# Choosing among crystals that contain iron by their densities

The task is to find, among 11 crystals that contain iron, one whose density is 8.00 g/cm³ to within 0.30 g/cm³. Each candidate is calculated separately with PBE in VASP 6.6.1. The mean atomic mass of every candidate is already known and is listed below.

| candidate | structure | mean atomic mass (u) |
|---|---|---|
| NbFeSn2O6 | Pmm2 | 48.2 |
| Fe3Ni4Pd2Pt3 | Pmm2 | 100.0 |
| VFeO4 | I-4m2 | 28.5 |
| MnFe2CoB2 | Cm | 41.2 |
| MnFeSb | P4/nmm | 77.5 |
| LaAl2FeO6 | R32 | 34.5 |
| YFeAsS | P4/nmm | 62.9 |
| MnFe5O8 | F-43m | 33.0 |
| MgHfFe2Pt2 | Imm2 | 117.4 |
| Fe3Co3S8 | R-3m | 42.9 |
| CaFeSO | Pmmm | 36.0 |

For crystals that contain iron, earlier results show that mean atomic mass and density mostly rise together: a higher mean atomic mass usually means a higher density. The choice follows from this.

The first candidate is NbFeSn2O6, with a density of 5.54 g/cm³.

This is too low, so the next candidate should have a higher mean atomic mass: YFeAsS, with 62.9 u. It gives 5.29 g/cm³.

The rule of thumb fails for YFeAsS, whose result moved away from the target. So the mean atomic mass is not the whole story. We continue the search. Since the value is too low, we choose Fe3Ni4Pd2Pt3, whose mean atomic mass is higher, at 100.0 u. Its result is 12.54 g/cm³.

From a straight line through the two latest results, we expect the target near a mean atomic mass of 76.8 u. The nearest remaining candidate is MnFeSb, with 77.5 u, which gives 7.96 g/cm³.

Its value matches the target of 8.00 g/cm³ within the tolerance, and the search stops after four runs.